Search over biaxial strain in the (010) plane for Ti3Al5 (Pmmm): the density should come to 3.608 g/cm³ within 0.007 g/cm³. Calculations: PBEsol, Quantum ESPRESSO 7.5. Runs are limited to 0, +1, +2 and +3 %.

First run at 0 %: 3.700 g/cm³. Current value: too high. It is known that stretching a crystal usually lowers its density. This points to +2 % as the next setting, and it gives 3.610 g/cm³. That lies close enough to the target of 3.608 g/cm³, and the search stops here after two runs.